# Selecting from sheets that contain iodine by electron affinity

Question: which of 10 sheets that contain iodine has an electron affinity of 4.8 eV, within 0.1 eV? The electron affinity is calculated one candidate at a time with LDA in GPAW. All geometries come from a prior relaxation with rev-vdW-DF2. From earlier calculations, the band gap of each candidate is known:

| candidate | form | band gap (eV) |
|---|---|---|
| TlAuI4 | single layer | 0.6 |
| TiMnI6 | single layer | 0.3 |
| Ge2IN | 2 layers | 0.8 |
| BiIO | single layer | 1.4 |
| PbI2 | 4 layers | 2.2 |
| TlI | 3 layers | 2.1 |
| Na2ReI6 | 2 layers | 0.5 |
| LiAgReI6 | single layer | 0.2 |
| Sn2SbS2I3 | single layer | 1.1 |
| MnI2 | 3 layers | 0.7 |

In earlier results for sheets that contain iodine, band gap and electron affinity mostly move in opposite directions: a larger band gap goes with a smaller electron affinity. The next candidate is chosen on that basis.

First candidate: Na2ReI6, electron affinity 5.5 eV. The result is too high. Moving to a larger band gap, Sn2SbS2I3 at 1.1 eV gives 4.4 eV. Drawing a straight line through the last two results gives about 0.9 eV for the band gap. Of those left, Ge2IN (0.8 eV) is nearest: 4.5 eV. The result is too low. Moving to a smaller band gap, TlAuI4 at 0.6 eV gives 5.3 eV. From the last two results on a straight line, the target lies at about 0.7 eV in band gap. The run on MnI2 (0.7 eV) gives 4.8 eV. This crystal meets the target within the tolerance. The search stops here.